### Finding the biaxial strain in the (10-10) plane at which CdSnO3 (R-3) reaches a target density

At what biaxial strain in the (10-10) plane does CdSnO3 (R-3) reach a density of 6.928 g/cm³, within 0.010 g/cm³? Calculations with MACE-MPA-0+D3(BJ) in MACE can answer that, as follows. Only the following settings can be run: 0, +1, +2 and +3 %.

I started at +3 %, which gives 6.773 g/cm³.

The value so far is too low. Since stretching a crystal usually lowers its density, the next setting to try is +1 %, which gives 6.927 g/cm³.

That counts as a match for the target, and the search is finished after two runs.